### Finding the biaxial strain in the (001) plane that gives NbWSi2Ge2 (C2/m) a target mean nearest-neighbour distance

Aim: find the biaxial strain in the (001) plane at which NbWSi2Ge2 (C2/m) has a mean nearest-neighbour distance of 2.6404 Å, within 0.0020 Å, using PET-MAD-S 1.6 in UPET. Calculations can be done at -1.6, -0.8, 0, +0.8 and +1.6 % and at no other settings.

The search starts at 0 %, which gives 2.6637 Å. The current result is too high. This points to -1.6 %, because stretching a crystal usually moves its atoms apart, and the run at -1.6 % gives 2.6403 Å. That meets the target: at -1.6 %, the result is 2.6403 Å, after two runs. An interpolation between runs gives about -1.593 % for exactly 2.6404 Å.